Among 11 crystals of three elements, one with a Debye temperature within 6.0 K of 200.8 K is sought. Calculations with r2SCAN in GPAW are run for one candidate at a time. For each candidate, the volume per atom is already known from earlier calculations:

| candidate | volume per atom (Å³) |
|---|---|
| ZnCd3Te4 (P-43m) | 33.2 |
| ZnCd3Se4 (P-43m) | 27.1 |
| NaTiAs (P4/nmm) | 21.0 |
| BaAg2S2 (P-3m1) | 24.3 |
| Rb2SnCl6 (Fm-3m) | 29.0 |
| Al3GaH12 (R-3m) | 11.7 |
| Mg4Se3S (P-43m) | 25.4 |
| LiSc2Rh (Heusler) | 17.6 |
| HgZnTe2 (P6_3mc) | 31.8 |
| LiInSn (half-Heusler) | 25.3 |
| KPbCl3 (cubic perovskite) | 35.8 |

Guided by earlier results for crystals of three elements, the search assumes that a larger volume per atom mostly means a lower Debye temperature.

1. The search begins with Mg4Se3S, which gives 282.1 K.
2. That is too high, so a crystal with a larger volume per atom comes next: Rb2SnCl6, with 29.0 Å³. It gives 172.5 K.
3. A linear estimate from the last two results gives a volume per atom of about 28.1 Å³. With 27.1 Å³, ZnCd3Se4 is the closest of the remaining crystals, and it yields 203.2 K.

That makes it the crystal sought, and the search stops after three runs.